At which biaxial strain in the (0001) plane does the band gap of AlGa2N3 (P3m1) reach 3.74 eV, within 0.02 eV? We answer this with GLLB-SC calculations in GPAW. All structures had been relaxed beforehand with PBEsol. Only the settings -1, 0, +1 and +2 % are available for runs.

Starting at 0 % gives 3.84 eV. Since the value is too high and the direction is unknown, we try -1 %. This gives 3.93 eV. The last two runs define a line that meets the target near +1.1 %. Running at +1 %, the nearest setting, gives 3.74 eV. The deviation from the target of 3.74 eV is within the tolerance, so no further runs are needed.

Below, the runs described above are listed in the order they were made.

```
strain (%),band gap (eV)
0,3.84
-1,3.93
1,3.74
```